Which of the 14 crystals of three elements has a volume per atom of 22.116 Å³, give or take 0.600 Å³? I checked one candidate at a time with optB88-vdW calculations in SIESTA 5.4.2.

Below is the mean atomic mass of each candidate, which was known beforehand.

<table>
<tr><th>candidate</th><th>mean atomic mass (u)</th></tr>
<tr><td>Ta2SeO3 (P3m1)</td><td>81</td></tr>
<tr><td>MgGeO3 (R-3)</td><td>29</td></tr>
<tr><td>CuAu3Sn4 (C2/m)</td><td>141</td></tr>
<tr><td>In3Ag2Sn (C2/m)</td><td>113</td></tr>
<tr><td>BaLiF3 (cubic perovskite)</td><td>40</td></tr>
<tr><td>TiSnS4 (P-3m1)</td><td>49</td></tr>
<tr><td>LiAlO2 (R3m)</td><td>16</td></tr>
<tr><td>GeICl (Pnma)</td><td>78</td></tr>
<tr><td>SnPbO3 (Amm2)</td><td>75</td></tr>
<tr><td>CoNi2Sn (Heusler)</td><td>74</td></tr>
<tr><td>K4Bi2O5 (Amm2)</td><td>59</td></tr>
<tr><td>Ni2Pd4Sn3 (Amm2)</td><td>100</td></tr>
<tr><td>Ge2SeS (R-3m)</td><td>64</td></tr>
<tr><td>Ti2NbN3 (Immm)</td><td>38</td></tr>
</table>

Earlier results for crystals of three elements show that those with a higher mean atomic mass mostly have a larger volume per atom as well, so I used that to guide the choice.

First up was GeICl, with a result of 29.278 Å³.

To bring the value down, I chose Ti2NbN3, with a lower mean atomic mass of 38 u, and it gave 10.090 Å³.

A linear estimate from the last two results gives a mean atomic mass of about 63 u. The nearest candidate still left was Ge2SeS (64 u), which gave 22.364 Å³.

This one fits, and the search ended after three runs.